Adjusting biaxial strain in its plane to reach a target mean nearest-neighbour distance in MoSe2 (single layer)

This search looks for the biaxial strain in its plane that brings the mean nearest-neighbour distance of MoSe2 (single layer) to 2.592 Å within 0.001 Å. All runs use GFN1-xTB in tblite 0.8.0. Runs are possible only at the following settings: -1.5, 0, +1.5 and +3 %.

Starting at 0 %, the calculation gives 2.574 Å.

Our value at this stage is too low, and stretching a crystal usually moves its atoms apart. The next setting is therefore +3 %, with a result of 2.592 Å.

That is close enough to 2.592 Å, and the search stops after two runs.